### Setting the lattice parameter b of ZnSn2O3 (Cmm2) by varying the pressure

Which pressure gives ZnSn2O3 (Cmm2) a lattice parameter b of 15.9873 Å, allowing 0.0200 Å? The answer comes from calculations with r2SCAN+D3(BJ), run in VASP 6.6.1. Runs can only be done at 0, 3, 6 and 9 GPa. Nothing in between is available.

A first run at 0 GPa gives a value of 16.1647 Å. The value so far is too high. Since pressure usually shortens the lattice parameters, the next run moves to 6 GPa, which gives 15.8390 Å. From a linear estimate through the last two points, the target lies near 3.3 GPa. The closest available setting, 3 GPa, yields 15.9822 Å. This meets the tolerance, which ends the search after three runs.